Among 9 crystals of space group Pbca, which one has a band gap of 1.2 eV, within 0.1 eV? We calculate the band gap one candidate at a time with PBE in VASP 6.6.1.

Each candidate's volume per atom is already known from earlier calculations, and the table below lists them:

| candidate | volume per atom (Å³) |
|---|---|
| AuSn2 | 25.5 |
| CdSb | 30.3 |
| ZnAs | 20.1 |
| WO3 | 14.3 |
| In2O3 | 13.1 |
| SnO2 | 13.2 |
| TiO2 | 11.0 |
| ZrO2 | 13.6 |
| ZnBi | 28.1 |

For crystals of space group Pbca, earlier results show that the volume per atom and the band gap mostly move in opposite directions, with a larger volume per atom going along with a smaller band gap, and that guides the search.

We start with AuSn2, and its band gap comes out as 0.0 eV. Since that is too low, ZnAs, with a smaller volume per atom of 20.1 Å³, is next. Result: 0.3 eV. The value is too low. The next choice is therefore WO3, which has a smaller volume per atom of 14.3 Å³, and its result is 1.3 eV. So this is the crystal we were looking for.